### Finding the biaxial strain in the (0001) plane that gives TaMoS4 (P-6m2) a chosen density

The target is a density of 6.232 g/cm³ for TaMoS4 (P-6m2), within 0.030 g/cm³, and the variable to adjust is the biaxial strain in the (0001) plane. Each run was a calculation with PBE+D3(BJ) in VASP. The calculations were limited to the settings -2.4, -1.2, 0, +1.2 and +2.4 %. Any answer therefore refers to one of these values rather than to a point in between.

At -2.4 %, the first calculation gives 6.486 g/cm³. It is known that stretching a crystal usually lowers its density. As the result up to this point was too high, this pointed towards -1.2 %, which gave 6.350 g/cm³. A linear estimate based on the last two runs gives about -0.2 %. The nearest available setting is 0 %, and there the result is 6.218 g/cm³. As this falls within the tolerance, no further runs were needed.